**Matching a target maximum zone-centre phonon frequency without LO shift within a set of crystals that contain hafnium**

The task is to pick out, from 10 crystals that contain hafnium, one that has a maximum zone-centre phonon frequency without LO shift of 413.10 cm⁻¹ within 20.00 cm⁻¹. We calculate the maximum zone-centre phonon frequency without LO shift for a single candidate at a time with PET-MAD-S 1.6, run in UPET.

The volume per atom of each candidate is already known from earlier calculations, and the table below lists it.

| candidate | structure | volume per atom (Å³) |
|---|---|---|
| HfTiSi | P6_3/mmc | 16.684 |
| Zr2HfTiN4 | C2/m | 11.418 |
| HfVMoSi6 | P2 | 13.838 |
| Zr3Hf4C3N4 | I4mm | 12.221 |
| HfPt8Mo | P-1 | 15.688 |
| CaHfSb2S2 | P4mm | 23.039 |
| Hf2NbMoN4 | P-6m2 | 10.834 |
| BaHfBiAs | R3m | 30.035 |
| Ba2Hf2H3N3 | P-4m2 | 14.950 |
| HfNF | half-Heusler | 11.295 |

A helpful pattern comes from earlier results for crystals that contain hafnium: when the volume per atom is larger, the maximum zone-centre phonon frequency without LO shift is mostly lower. We use this to decide where to look.

We begin with Zr2HfTiN4, whose maximum zone-centre phonon frequency without LO shift comes out as 548.02 cm⁻¹.

To bring the value down toward the target, we pick a crystal with a larger volume per atom, namely HfVMoSi6 with 13.838 Å³. It yields 423.20 cm⁻¹.

This crystal therefore meets the target of 413.10 cm⁻¹ within the tolerance, and the search stops after two runs.